What biaxial strain in the (010) plane gives InS (C2/m) the mean nearest-neighbour distance we want?

At which biaxial strain in the (010) plane does the mean nearest-neighbour distance of InS (C2/m) reach 2.57 Å, give or take 0.01 Å? Calculations with LDA in CP2K can answer that. Only 0, +1, +2 and +3 % are available as settings for the runs.

A first calculation at 0 % yields 2.53 Å. The value so far is too low. Since stretching a crystal usually moves its atoms apart, the next setting to try is +1 %, which gives 2.54 Å. The value is heading toward the target but falls short, so we push on to +3 %, which gives 2.57 Å. The run at +3 %, with 2.57 Å, meets the target, and the search ends after three runs.